Which share of Ga replaced by Al gives Ga2O3 (C2/m) a lattice parameter c of 5.712 Å, within 0.008 Å? Runs with PET-OMAD-S in UPET 0.3.1 settle it. Runs can be done only at 0, 25, 50, 75 and 100 %.

At 50 %, the first result is 5.730 Å.

The value exceeds the target. To find the direction, a second run is made at 100 %. It gives 5.645 Å.

With the target bracketed by 50 % and 100 %, the next setting is 75 %, which gives 5.689 Å.

The search ends without a match. 50 % and 75 % are adjacent settings whose results bracket 5.712 Å, but neither is within the tolerance. Closest: 50 %, giving 5.730 Å. A straight line between the two reaches the target near 61 %.

For reference, the following table collects the runs described above in the order in which they were made.

| share replaced (%) | c (Å) |
|---|---|
| 50 | 5.730 |
| 100 | 5.645 |
| 75 | 5.689 |